Matching a required bulk modulus within a set of crystals that contain nitrogen

Here is a search problem. Which of these 11 crystals that contain nitrogen has a bulk modulus of 144 GPa to within 8 GPa? We answer it with VASP at the PBEsol level, one candidate after another.

We start from the volume per atom of the candidates, which earlier calculations provide:

| candidate | structure | volume per atom (Å³) |
|---|---|---|
| ScTi2N | P6_3/mmc | 14.632 |
| TiWN | P4/nmm | 11.726 |
| GaIn3N4 | P-4m2 | 14.389 |
| Ta2NbN3 | Amm2 | 10.653 |
| LiZnN | half-Heusler | 9.562 |
| B2PN | R3m | 8.707 |
| Lu3GaN4 | Pm-3m | 12.367 |
| Cr3InN | Pm-3m | 11.607 |
| AlIn5As3N3 | P3m1 | 20.417 |
| Mg3CdI2N2 | Cmm2 | 22.029 |
| AgHg2N | P4/mmm | 24.296 |

For crystals that contain nitrogen, earlier results show the volume per atom and the bulk modulus mostly moving in opposite directions, so a larger volume per atom suggests a lower bulk modulus. That guides our choice.

Our first calculation is for TiWN, and it gives a bulk modulus of 257 GPa. Since the result exceeds the target, the next candidate has a larger volume per atom. This is AlIn5As3N3 (20.417 Å³), which gives 82 GPa. Being below the target, the result points to a smaller volume per atom. For ScTi2N (volume per atom 14.632 Å³), the calculation gave 122 GPa. This is too low, so a crystal with a smaller volume per atom is chosen next: GaIn3N4, with a volume per atom of 14.389 Å³. It gives 145 GPa. This crystal meets the target, and we have found it after four runs.